Among 10 films that contain tellurium, one with an electron affinity of 4.707 eV (tolerance 0.040 eV) is sought. Each candidate is calculated in turn at the PBEsol level in GPAW 26.7.0. Values of band gap for each candidate, from earlier calculations, are listed below.

```
candidate          crystal structure                    film  band gap (eV)
BaTe3(100)                   P-42_1m                  15.8 Å           0.89
Sc2TeSeO(11-20)                  R3m                   3.7 Å           1.42
Os3Te2Se4(001)                     –  9 Å, Te at the surface           0.24
Mg4TeS3(11-20)                  P3m1                  10.4 Å           2.30
Hg2TeS(11-20)                   P3m1                   4.4 Å           1.58
WSnTe2S2(110)                   Imm2                   5.4 Å           0.54
Zn2CdTe2Se(11-20)               P3m1                   4.3 Å           2.27
ZnCd2Te3(110)                 Cmc2_1                   8.8 Å           1.73
Cd3TeSeS(11-20)                 P3m1                   6.5 Å           1.52
ZnTe(10-10)                   P6_3mc                  12.4 Å           0.47
```

Earlier results for films that contain tellurium show that those with a larger band gap mostly have a smaller electron affinity. This guides the choice of candidates.

1. For Sc2TeSeO(11-20), the first candidate, the calculated electron affinity is 4.201 eV.
2. Too low. Moving to a smaller band gap, the next run is WSnTe2S2(110) (band gap 0.54 eV), with a result of 4.722 eV.

This crystal is the one sought, and the search ends.